**Searching crystals of two elements for a given density**

Which of 9 crystals of two elements has a density of 7.214 g/cm³, within 0.300 g/cm³? The density is calculated with PBEsol in Quantum ESPRESSO 7.5, one candidate at a time. The mean atomic mass of each candidate is already known and listed below.

```
candidate    structure  mean atomic mass (u)
PbTe         rock salt                167.40
TiC        zinc blende                 29.94
Si2C3            I-4m2                 18.44
PtIr3            P-6m2                192.94
LiPd3       Cu3Au type                 81.55
CrN          rock salt                 33.00
VO2           P4_2/mnm                 27.65
CsO              P-62m                 74.45
Ag3Pb       Cu3Au type                132.70
```

Among crystals of two elements, earlier results show a common trend: the higher the mean atomic mass, the higher the density, in most cases. This trend directs the search.

1. First, Ag3Pb is calculated, with a density of 11.483 g/cm³.
2. The result is above the target. The next candidate should have a lower mean atomic mass, and LiPd3 (mean atomic mass 81.55 u) gives 9.717 g/cm³.
3. The last value is too high. Choosing a lower mean atomic mass leads to CsO, with a mean atomic mass of 74.45 u, which gives 5.138 g/cm³.

In all, three runs were made, with 7.214 g/cm³ as the aim. The results and the guiding rule narrow the mean atomic mass of the wanted crystal to the range from 74.45 u to 81.55 u. No candidate still untried lies in this range, so the search closes without a match. The best result was CsO's, at 5.138 g/cm³.